The aim is a crystal with a minimum optical phonon frequency of 53 cm⁻¹, within 3 cm⁻¹, chosen from 13 crystals that contain silver. Candidates are calculated one by one with PBEsol in the unnamed code.

For each candidate the bulk modulus is already available from earlier calculations. I list them here.

| candidate | structure | bulk modulus (GPa) |
|---|---|---|
| LiTa2AgSe6 | R3 | 61 |
| Cu3AgO2 | R-3m | 87 |
| V2AgSb3 | P-4m2 | 110 |
| AgMo3 | Pm-3n | 246 |
| Al2CoAg | Heusler | 148 |
| AlCuAg2 | Pmm2 | 127 |
| YAg2B2C | I4/mmm | 149 |
| Ag2HgSiTe4 | I-42m | 48 |
| NiCuAg2Sn4 | C2/m | 88 |
| Ca3Ag3Bi2P | P-6 | 60 |
| Al4Ni3Ag | P4/mmm | 156 |
| Al2CuAg | P-6m2 | 115 |
| AgAu2Sn3 | R-3c | 85 |

Earlier results for crystals that contain silver show that those with a higher bulk modulus mostly have a higher minimum optical phonon frequency. I use this to guide my choice.

To begin, I calculate Al4Ni3Ag and obtain a minimum optical phonon frequency of 105 cm⁻¹.

The result is too high. The next candidate should have a lower bulk modulus, so I take LiTa2AgSe6, with 61 GPa, and obtain 43 cm⁻¹.

A linear estimate from the last two runs gives a bulk modulus of about 76 GPa. The closest candidate still available is AgAu2Sn3, at 85 GPa, and it comes out at 38 cm⁻¹.

With AgAu2Sn3 the value went the wrong way, contrary to the rule of thumb. Clearly the bulk modulus does not decide everything, and the search continues. Since the value lies below the target, I choose a crystal with a higher bulk modulus. This is V2AgSb3 (110 GPa), which gives 76 cm⁻¹.

A straight line through the last two results puts the target at a bulk modulus of about 95 GPa. Of the crystals left, NiCuAg2Sn4 comes nearest, at 88 GPa, and it gives 56 cm⁻¹.

The result lies within the tolerance of the target, which makes this the crystal I wanted.